One candidate at a time, SevenNet-0+D3(BJ) calculations in SevenNet 0.13.0 give the Young's modulus of 11 crystals that contain tin, with the aim of reaching 182 GPa within 8 GPa.

Earlier calculations give the following formation energy for each of the candidates.

| candidate | formation energy (eV/atom) |
|---|---|
| Hf2SiSnO8 (Imm2) | -2.85 |
| Zn2SiSnO6 (R3) | -1.90 |
| Sr2SnPbO6 (C2/m) | -2.11 |
| Mg4Zr2SiSnN8 (P1) | -1.10 |
| Sr2HfSnO6 (C2/m) | -2.97 |
| MgZnSn2O6 (Pm) | -1.78 |
| Mg4Hf2SiSnN8 (P1) | -1.16 |
| GeSn2Se6 (C2/m) | -0.36 |
| Ti2Si3SnO12 (P1) | -2.65 |
| Ca2HfSnO6 (C2/m) | -2.96 |
| Ti2SiSnO8 (Imm2) | -2.61 |

Since earlier results for crystals that contain tin show that those with a higher formation energy mostly have a lower Young's modulus, the formation energy of each candidate offered a guide to where its Young's modulus would lie. For the first candidate, Sr2SnPbO6, the calculated Young's modulus is 131 GPa. This is too low, so a crystal with a lower formation energy is next: Ti2Si3SnO12, whose formation energy is -2.65 eV/atom. It gives 38 GPa. The rule of thumb does not hold for Ti2Si3SnO12, whose result moved away from the target. Other factors besides the formation energy play a part, and the search goes on. With the value too low, a candidate with a lower formation energy follows. Sr2HfSnO6, whose formation energy is -2.97 eV/atom, gives 184 GPa. The crystal therefore meets the condition, and no further candidates need to be checked.